Using the unnamed code at the PBE0+SOC level, we calculate the minimum direct gap of 9 crystals of four elements one at a time until a value of 4.58 eV, within 0.20 eV, is found. The candidates are listed below together with their mean nearest-neighbour distance, as obtained in earlier calculations.

\begin{tabular}{lr}
\hline
candidate & mean nearest-neighbour distance (Å) \\
\hline
TiZn2SnO6 (R3) & 1.95 \\
AlGaIn2P4 (R3m) & 2.41 \\
ZrTiZn2O6 (R3) & 1.96 \\
Zn3Be2SeS4 (I-4m2) & 2.25 \\
Zn3Hg2SeS4 (I-4m2) & 2.43 \\
AlGaIn2Sb4 (R3m) & 2.71 \\
Zn3Cd2SeS4 (I-4m2) & 2.43 \\
Mg2Zn3SeS4 (I-4m2) & 2.40 \\
AlGaIn2As4 (R3m) & 2.50 \\
\hline
\end{tabular}

Among crystals of four elements, previous calculations show that a larger mean nearest-neighbour distance generally accompanies a smaller minimum direct gap. The selection is informed by this correlation.

For the first candidate, TiZn2SnO6, the calculated minimum direct gap is 5.49 eV. The result is above the target, so ZrTiZn2O6, with a larger mean nearest-neighbour distance of 1.96 Å, is calculated next and gives 5.79 eV. With ZrTiZn2O6, the result diverges from the target despite the rule of thumb, suggesting that factors other than the mean nearest-neighbour distance also play a role. The search goes on. Since the result lies above the target, the next candidate should have a larger mean nearest-neighbour distance. The choice is Zn3Be2SeS4 (2.25 Å), giving 4.50 eV. This crystal therefore meets the criterion of 4.58 eV, and the search concludes after three runs.